Suppose we need a Young's modulus of 53.45 GPa, within 8.00 GPa, and have 12 crystals that contain gallium to choose from. Using MACE-MPA-0 in MACE, we calculate the Young's modulus of one candidate after another. From earlier calculations we already know the mean nearest-neighbour distance for each candidate:

\begin{tabular}{lrr}
\hline
candidate & structure & mean nearest-neighbour distance (Å) \\
\hline
Ga6As4PN & Pm & 2.2971 \\
Sc3Ga2InN6 & C2/m & 2.1707 \\
Gd2Al4Ga4Co & P4/mmm & 2.7500 \\
GaCd4AgO6 & P2/m & 2.2317 \\
AlGaIn2Sb2As2 & Fmm2 & 2.6071 \\
Li3AlGa2O6 & P-31m & 2.0183 \\
AlGaRu2 & P4/mmm & 2.6155 \\
AlGa & R-3m & 2.8864 \\
Ga8SbAsP6 & Cm & 2.4024 \\
Zn2Al2GaInO8 & Pm & 1.9457 \\
Al2Ga2Sb3P & P-4m2 & 2.5870 \\
Sr3GaO & Pm-3m & 2.7794 \\
\hline
\end{tabular}

For crystals that contain gallium, earlier results suggest that the Young's modulus is mostly lower when the mean nearest-neighbour distance is larger. We let this guide the search. The calculation for Ga6As4PN, the first candidate, gives 87.51 GPa. The result is above the target, so we move to a larger mean nearest-neighbour distance. The crystal Al2Ga2Sb3P, at 2.5870 Å, gives 73.09 GPa. That is too high, so the next crystal should have a larger mean nearest-neighbour distance: AlGaIn2Sb2As2, with 2.6071 Å. It gives 58.24 GPa. That matches 53.45 GPa closely enough, and we have found our crystal.